**Cs2CdSeSO6 (R3m): setting the band gap by means of the pressure**

To determine the pressure at which Cs2CdSeSO6 (R3m) attains a band gap of 4.766 eV, within 0.030 eV, a series of HSE06@PBE calculations was carried out in GPAW. The underlying structures are those obtained from an earlier relaxation with r2SCAN. Only the settings 0, 1.5, 3 and 4.5 GPa can be examined, as the runs are restricted to these values.

Starting at 0 GPa, the calculation gives 4.665 eV. With the first run placed at one end of the range of settings and its result too low, the remaining candidates all lay on one side, and the following run, at 1.5 GPa, gave 4.825 eV. The search ended without a suitable setting. The target of 4.766 eV lies between the results for the neighbouring settings 0 GPa and 1.5 GPa, but neither comes within the tolerance. The closer of the two is 1.5 GPa, with 4.825 eV, and a straight line between the two results reaches the target at about 0.9 GPa.